Using SevenNet-0 in SevenNet 0.13.0, we calculate the surface energy of 13 films that contain molybdenum one by one until a value of 1.58 J/m², within 0.06 J/m², turns up. For each candidate, the mean nearest-neighbour distance from earlier calculations is listed here.

\begin{tabular}{lrrr}
\hline
candidate & crystal structure & film & mean nearest-neighbour distance (Å) \\
\hline
WMo6(11-20) & R-3 & 11.7 Å & 2.5846 \\
NbMo2(0001) & CdI2 type & 14.0 Å & 2.6460 \\
TaW2Mo2(110) & I4/mmm & 9.0 Å & 2.6102 \\
TiMo(010) & Cmmm & 9.3 Å & 2.6740 \\
TiMoN(110) & I4\_1md & 4.4 Å & 2.0082 \\
TaW2MoN4(11-20) & P3m1 & 5.8 Å & 2.0601 \\
CoMo(101) & P4/mmm & 17.0 Å & 2.5696 \\
Ti2MoGe2(101) & P4/mbm & 12.3 Å & 2.5599 \\
WMo2(001) & Fmmm & 6.7 Å & 2.7005 \\
IrMoO5(010) & Amm2 & 9.9 Å & 1.9011 \\
NbMo(100) & Cmmm & 4.8 Å & 2.7097 \\
ZrMoP(10-10) & P-62m & 11.9 Å & 2.5560 \\
MoN(11-20) & WC type & 4.3 Å & 2.0752 \\
\hline
\end{tabular}

Earlier results for films that contain molybdenum point to a trend. A larger mean nearest-neighbour distance mostly comes with a higher surface energy, so we pick candidates accordingly.

The first candidate is TaW2Mo2(110), with a surface energy of 2.72 J/m².

That result is too high, so a crystal with a smaller mean nearest-neighbour distance comes next: MoN(11-20), whose mean nearest-neighbour distance is 2.0752 Å. It gives 1.56 J/m².

This crystal meets the target, and the search ends after two runs.